On the share of O replaced by Se required for a specified gap between filled and empty levels in YTaO4 (P2/c)

For YTaO4 (P2/c), the share of O replaced by Se is to be found at which the gap between filled and empty levels equals 4.103 eV within 0.060 eV. To this end, a series of calculations is performed in Quantum ESPRESSO with vdW-DF3-opt2. Prior to these calculations, the crystal structures were relaxed with HSE06. Runs were possible at 0, 3.12, 6.25 and 12.5 % only, and the discussion below is confined to these settings.

Beginning at 3.12 %, the first run returns 3.328 eV. As the value falls short of the target and the direction of change is not yet known, a second run is carried out at 6.25 %. It gives 3.257 eV. Because the direction of the last step was wrong, the following run is placed at 0 %, on the other side, and yields 4.138 eV. As this value is within the tolerance of the target, the search is concluded, having required three runs in total. By interpolation between the results, the setting for exactly 4.103 eV is estimated at about 0.13 %.